### Finding the biaxial strain in the (0001) plane that gives Li8WO6 (R-3) a chosen density

We want to find the biaxial strain in the (0001) plane at which Li8WO6 (R-3) has a density of 4.263 g/cm³, give or take 0.020 g/cm³. To do so, we run calculations with PBEsol in VASP. It helps to keep in mind that the calculations cover just -3, -1.5, 0, +1.5 and +3 %, and nothing beyond these settings.

At 0 %, the starting point, the result is 4.372 g/cm³. It is known that stretching a crystal usually lowers its density. Because the result obtained so far is too high, the next run uses +3 %, and it yields 4.216 g/cm³.

A linear estimate from the last two runs puts the target near +2.1 %. The nearest setting we can use is +1.5 %, and it yields 4.292 g/cm³. Two adjacent settings, +1.5 % and +3 %, produce results on opposite sides of 4.263 g/cm³, but both are too far from it to count. The search therefore finds no suitable setting. The closest result belongs to +1.5 %, at 4.292 g/cm³, and linear interpolation between the two puts the target near +2.1 %.